## Identifying a crystal with a required defect formation energy among platinum vacancies

We sought, among 8 platinum vacancies, a crystal with a defect formation energy of 3.052 eV, within 0.020 eV. The defect formation energy was calculated for one candidate at a time with PBE+D3(BJ) in the unnamed code. Earlier calculations provide the maximum shift of a host atom for every candidate. These values are collected in the following table.

```
candidate  crystal structure                                               defect  max. shift of a host atom (Å)
PtTeS                  P-3m1          Pt vacancy (next to 6 Te), cell of 23 atoms                           0.53
TiPtS4                 P-3m1                         Pt vacancy, cell of 23 atoms                           0.63
PtSeS                   P3m1           Pt vacancy (site 3 of 4), cell of 35 atoms                           0.18
Pt2Se3S                P-3m1           Pt vacancy (site 1 of 3), cell of 35 atoms                           0.12
Pt3Se4S2                P3m1           Pt vacancy (site 2 of 3), cell of 35 atoms                           0.17
TiPt3Se7S                 Pm  Pt vacancy (next to 2 S and 4 Se), cell of 23 atoms                           0.54
PtSnSe2S2                 Pm                         Pt vacancy, cell of 23 atoms                           0.72
Pt3SnSe7S                 Pm  Pt vacancy (next to 1 S and 5 Se), cell of 23 atoms                           0.53
```

Among platinum vacancies, a larger maximum shift of a host atom has in earlier results mostly gone with a higher defect formation energy. The selection of candidates was guided accordingly. For the Pt vacancy in Pt3Se4S2, taken first, the result is 2.820 eV. As the result falls short of the target, we turned to the Pt vacancy in PtTeS, whose maximum shift of a host atom is larger (0.53 Å). The calculated value is 1.669 eV. The result for the Pt vacancy in PtTeS moved away from the target, contrary to the rule of thumb, so the maximum shift of a host atom is evidently not the only factor. Being below the target, this result points to a larger maximum shift of a host atom. The Pt vacancy in PtSnSe2S2, with 0.72 Å, was therefore calculated next and gives 3.054 eV. This crystal meets the requirement, and no further candidates were examined.